The goal is a maximum zone-centre phonon frequency without LO shift of 285.0 cm⁻¹, to within 20.0 cm⁻¹, among 11 crystals that contain aluminium. Candidates are calculated one after another with MACE-MPA-0 in MACE. Earlier calculations give the following mean nearest-neighbour distances for the candidates.

| candidate | structure | mean nearest-neighbour distance (Å) |
|---|---|---|
| La2AlPtSi2 | Imm2 | 2.70 |
| Al3Cu4 | R-3m | 2.59 |
| Al3Ni2Cu | Pm | 2.48 |
| Y2AlGa2N5 | I4mm | 1.99 |
| Al6Co5Pd | C2/m | 2.47 |
| Hf2Al3Pd | R-3m | 2.73 |
| LuAlO3 | R32 | 2.00 |
| LaScAl2O6 | R32 | 1.98 |
| Al3Cu2Pt | Fmm2 | 2.46 |
| BaAlCdSi2 | P3m1 | 2.75 |
| YScAl2O6 | P4/mmm | 1.98 |

In earlier results for crystals that contain aluminium, mean nearest-neighbour distances and maximum zone-centre phonon frequencies without LO shift mostly move in opposite directions: a larger mean nearest-neighbour distance, a lower maximum zone-centre phonon frequency without LO shift. The selection follows this trend. First run: Hf2Al3Pd, giving 405.7 cm⁻¹. The value exceeds the target, so the next candidate has a larger mean nearest-neighbour distance. BaAlCdSi2, at 2.75 Å, gives 283.3 cm⁻¹. This is the crystal that was looked for. Total: two runs.